Using MACE-MPA-0 in MACE 0.3.16, we work through 14 crystals that contain iridium, one at a time, in search of a longitudinal speed of sound of 5.25 km/s within 0.08 km/s. Each candidate comes with a known mean atomic mass, collected in the table below.

| candidate | mean atomic mass (u) |
|---|---|
| Pd3Ir (Cu3Au type) | 127.9 |
| Fe2Ni4Ir3 (Imm2) | 102.6 |
| Al3NiIrRu (P3m1) | 72.2 |
| FeNi2Ir3Si3 (P3m1) | 92.7 |
| Pt3Ir5Si4 (P3m1) | 138.2 |
| Ga3In5Ir4 (P-43m) | 129.3 |
| V2Ir3Ru3 (R-3m) | 122.7 |
| Co2Ni2IrSi10 (R3m) | 47.2 |
| NiPt2IrSi4 (Pm) | 94.2 |
| GaIr (CsCl type) | 131.0 |
| Fe5Rh4Ir (P4/m) | 88.3 |
| TiIrO4 (Cmmm) | 50.7 |
| Ir8Si7Ge (Cm) | 112.9 |
| PtIrW2 (Pmm2) | 188.7 |

Earlier results for crystals that contain iridium show that those with a higher mean atomic mass mostly have a lower longitudinal speed of sound. This guides the choice of candidates. The search starts at Al3NiIrRu, whose longitudinal speed of sound is 6.02 km/s. This is too high, so we turn to a crystal with a higher mean atomic mass: Fe2Ni4Ir3, with 102.6 u, which gives 5.26 km/s. This crystal is the one the search looks for, so it ends here.